Find which of 11 crystals of space group R3m that contain nitrogen has a Young's modulus within 10.0 GPa of 272.4 GPa. Each candidate is calculated in turn, using PET-MAD-S 1.6 in UPET.

Earlier calculations give the formation energy of each candidate, listed below.

```
candidate    formation energy (eV/atom)
AlGa4As4N                         -0.36
HfVCN                             -1.22
Al3Ga4N7                          -1.08
TiTaNb2N4                         -1.33
In5Sb3PN                          -0.01
CaScGaN2                          -1.17
Ca2AuN                            -0.89
ScInN2                            -0.99
HfTi3CN3                          -1.76
ZrSi3GeSnN8                       -0.67
GaB4N5                            -0.94
```

Earlier results for crystals of space group R3m that contain nitrogen show that those with a higher formation energy mostly have a lower Young's modulus. This guides the choice.

1. We begin with CaScGaN2, which gives 193.9 GPa.
2. Below target, so the next candidate has a lower formation energy. This is TiTaNb2N4, at -1.33 eV/atom, giving 272.3 GPa.

That matches the target within the tolerance, and the search is complete after two runs.